A wanted band gap among crystals that contain gallium

The search covers 12 crystals that contain gallium and looks for a band gap of 2.95 eV ± 0.10 eV. Each candidate gets its own r2SCAN+rVV10 calculation in VASP. These calculations use structures relaxed earlier with PBE.

The following list shows the mean atomic mass, known for all candidates.

```json
[
  {"candidate": "AgGaS2", "structure": "I-42d", "mean atomic mass (u)": 60.43},
  {"candidate": "Ga2O3", "structure": "R-3c", "mean atomic mass (u)": 37.49},
  {"candidate": "GaIn2As2N", "structure": "I-4m2", "mean atomic mass (u)": 77.20},
  {"candidate": "Ga3In2As5", "structure": "R3m", "mean atomic mass (u)": 81.34},
  {"candidate": "GaNi3Bi", "structure": "P-6m2", "mean atomic mass (u)": 90.96},
  {"candidate": "AlGa4InN6", "structure": "P3m1", "mean atomic mass (u)": 42.06},
  {"candidate": "AlGa4SbN6", "structure": "P3m1", "mean atomic mass (u)": 42.64},
  {"candidate": "YGa2N3", "structure": "P-3m1", "mean atomic mass (u)": 45.06},
  {"candidate": "GaInO3", "structure": "P6_3/mmc", "mean atomic mass (u)": 46.51},
  {"candidate": "Ga3Sb2P", "structure": "C222", "mean atomic mass (u)": 80.61},
  {"candidate": "AlGaIn2O6", "structure": "R3", "mean atomic mass (u)": 42.23},
  {"candidate": "AlGa3InN5", "structure": "R3m", "mean atomic mass (u)": 42.10}
]
```

In crystals that contain gallium, a higher mean atomic mass usually comes with a smaller band gap, according to earlier results. The search relies on this.

The candidate AgGaS2 goes first and gives 1.32 eV. The value is too low. Next comes Ga2O3, with a lower mean atomic mass of 37.49 u, and it gives 2.99 eV. The target is met by Ga2O3, at 2.99 eV.